Calculations with PBE in Quantum ESPRESSO 7.5 were used to find the biaxial strain in the (001) plane at which Y2SiGeO7 (Pm) has a strain normal to the plane of −1.31 %, within 0.10 %. The settings at which runs are possible are limited to -2, -1, +1 and +2 %.

First, a run at −2 % was made, giving 1.52 %. Because the result so far was too high and a crystal that is stretched in a plane usually gets thinner across it, −1 % was chosen next. It gave 0.73 %. The last two runs, joined by a straight line, reach the target at about +1.6 %. The run at +2 %, the nearest available setting, gave −1.35 %. This lies within the tolerance, and the search was stopped after three runs.